This entry determines, by calculations with LDA in FLEUR, the strain along [001] under uniaxial stress that brings the minimum direct gap of AlGa2N3 (Immm) to 1.44 eV within 0.02 eV. Before these calculations, the structures were relaxed with r2SCAN. The settings open to calculation are restricted to -1, -0.5, 0, +0.5 and +1 %.

The search begins at 0 %, which gives 1.29 eV. This is too low, and a single run cannot show which way to move, so a second run is made at +0.5 %. It gives 1.21 eV.

Drawing a straight line through the two latest results gives roughly −0.94 %. The run is made at −1 %, the nearest available, and returns 1.44 eV. The result meets the target within the tolerance, and the search stops here, after three runs.